**Finding the pressure at which BaMnSbF (P4/nmm) reaches a target maximum atomic spin moment**

We sought the pressure at which the maximum atomic spin moment of BaMnSbF (P4/nmm) reaches 3.569 μB, within 0.020 μB, using WC calculations in SIESTA 5.4.2. Prior to these calculations, all structures were relaxed with PBEsol. Within this study, runs can be made at 0, 1.5, 3 and 4.5 GPa and at no other setting.

We started at 1.5 GPa, which gives 3.678 μB. Being too high, the result alone does not indicate the way to go, so we tried 0 GPa next and obtained 3.822 μB. The linear estimate from the last two runs is about 2.6 GPa. Choosing the nearest setting, 3 GPa, gives 3.564 μB. No further settings were tried, as this value falls within the tolerance. The search thus required three runs.